At which share of Ta replaced by V does the lattice parameter b of Ta5NbC3 (Cm) reach 3.0900 Å, within 0.0010 Å? We answered this with calculations using r2SCAN in the unnamed plane-wave code. Calculations are available only at 0, 5, 10 and 20 %, so the answer is limited to these settings.

The first run, at 10 %, gives 3.0977 Å. This is too high, and since one run does not show which way to go, we made a second run at 20 %, which gives 3.0899 Å. That is close enough to the target, 3.0900 Å, and the search stops here after two runs. Between the runs, an interpolation places the exact value of 3.0900 Å at roughly 19.87 %.